Adjusting share of P replaced by Sb to reach a given formation energy in ZnSnP2 (I-42d)

The share of P replaced by Sb that brings the formation energy of ZnSnP2 (I-42d) to -0.1617 eV/atom ± 0.0080 eV/atom is sought, using r2SCAN in the unnamed plane-wave code. The available settings are limited to 0, 25, 50, 75 and 100 %. No other values can be run.

Run 1 is at 75 %: -0.1270 eV/atom. The value is above target. To find the direction, the next run is at 50 %: -0.1643 eV/atom. That meets the target within the tolerance. The search stops here after two runs.